## Finding the biaxial strain in the (110) plane that gives BaCaTi2O6 (P4/mmm) a target volume per atom

A volume per atom of 13.2 Å³, within 0.1 Å³, is targeted for BaCaTi2O6 (P4/mmm) by varying the biaxial strain in the (110) plane. All runs were made in MACE with MACE-MPA-0. Calculations can be carried out at 0, +1.5, +3 and +4.5 % only.

Starting at 0 %, the result is 12.4 Å³.

The value so far is too low. Since stretching a crystal usually gives it more volume, the next run uses +1.5 %, which gives 12.7 Å³.

The linear estimate based on the last two points is about +4.0 %. Since +4.5 % is the nearest setting that can be used, it was run next and yields 13.2 Å³.

This falls within the tolerance, so the search is complete after three runs.

A summary of all runs, in the order of execution, is given here.

| strain (%) | volume per atom (Å³) |
|---|---|
| 0 | 12.4 |
| 1.5 | 12.7 |
| 4.5 | 13.2 |